### Pressure as a means of setting the elastic constant C33 of WSi2 (I4/mmm)

The aim is to find, by calculation with PET-OMAD-S in UPET, the pressure for which the elastic constant C33 of WSi2 (I4/mmm) equals 530.2 GPa within 4.0 GPa. Calculations are available at 0, 2.5, 5 and 10 GPa and at no other settings.

We begin at 2.5 GPa, where the calculation yields 539.0 GPa. This is too high. Since a single run does not show in which direction to move, a second run is made at 0 GPa. It gives 519.4 GPa. Between 0 GPa and 2.5 GPa, two adjacent settings, the target of 530.2 GPa is passed, but both results miss it by more than the tolerance. Of these, 2.5 GPa comes nearest, at 539.0 GPa. Linear interpolation places the target at about 1.4 GPa.